At which strain along the line at right angles to a shortest lattice vector under uniaxial stress does the mean nearest-neighbour distance of NiO (single layer) come to 1.983 Å within 0.001 Å? This was determined from a series of CHGNet 0.3.0 calculations performed with the chgnet package. Runs are available at -1.6, -0.8, 0, +0.8 and +1.6 % and at no other settings.

The first run, at 0 %, gives 1.972 Å. The value obtained so far is too low. Since stretching a crystal usually moves its atoms apart, the next run was made at +0.8 %, which gives 1.976 Å. The last two values, joined by a straight line, point to about +2.20 %. Since +1.6 % is the closest available setting, it was used next and gives 1.983 Å. With the target of 1.983 Å now matched within the tolerance, the search ends after three runs.